Among 11 crystals that contain calcium, one with an elastic constant C33 of 259.30 GPa within 7.00 GPa is the goal. We compute the elastic constant C33 candidate by candidate with CHGNet 0.3.0 in the chgnet package.

Earlier calculations supply the volume per atom for all candidates, and the table below lists them.

```
candidate           volume per atom (Å³)
CaCu5 (P6/mmm)                     15.13
Ca2VGeO6 (P4/mmm)                  11.16
Ca2TiGeO6 (P4/mmm)                 11.34
CaCoCO2 (P4/mmm)                   10.59
CaCdO2 (P4/mmm)                    14.71
CaZn5 (P6/mmm)                     17.88
CaCuO2 (P4/mmm)                    12.01
Ca3TiCoO6 (R-3c)                   12.31
SrCaAl2O6 (P4/mmm)                 10.90
BaCaMn2O6 (P4/mmm)                 12.01
CaPd5 (P6/mmm)                     18.64
```

The choice follows a trend from earlier results for crystals that contain calcium: those with a larger volume per atom mostly have a lower elastic constant C33. For the first candidate, CaCoCO2, the calculation gives 514.61 GPa. The value lies above the target, and CaZn5, with a larger volume per atom of 17.88 Å³, comes next. The calculation yields 105.20 GPa. A straight line through the last two results puts the target at a volume per atom of about 15.14 Å³. Of the candidates left, CaCu5 comes nearest with 15.13 Å³, and it gives 140.39 GPa. Too low, so we pick a crystal with a smaller volume per atom. The choice is Ca3TiCoO6, at 12.31 Å³, which gives 216.50 GPa. The linear estimate from the two latest results points to a volume per atom near 10.72 Å³. The closest remaining candidate is SrCaAl2O6, at 10.90 Å³, which yields 221.83 GPa. After five runs, the search ends without a match. The results so far and the guiding rule place the wanted crystal at a volume per atom between 10.59 Å³ and 10.90 Å³, yet none of the untried candidates falls in that range. The closest result belongs to SrCaAl2O6, at 221.83 GPa.